**Finding the biaxial strain in the (0001) plane that gives Al3Sb2N (P3m1) a target density**

I want the biaxial strain in the (0001) plane at which the density of Al3Sb2N (P3m1) reaches 4.164 g/cm³, within 0.010 g/cm³. I calculate it with PBE in GPAW. Runs are possible at -3.6, -2.4, -1.2 and 0 % only.

The first run, at 0 %, gives 4.095 g/cm³.

The value so far is too low. Since stretching a crystal usually lowers its density, I moved to −2.4 %, which gave 4.229 g/cm³.

Drawing a straight line through the last two results, I expect the target at about −1.2 %. At −1.2 %, the nearest setting, the result is 4.161 g/cm³.

That meets the target of 4.164 g/cm³, and I end the search.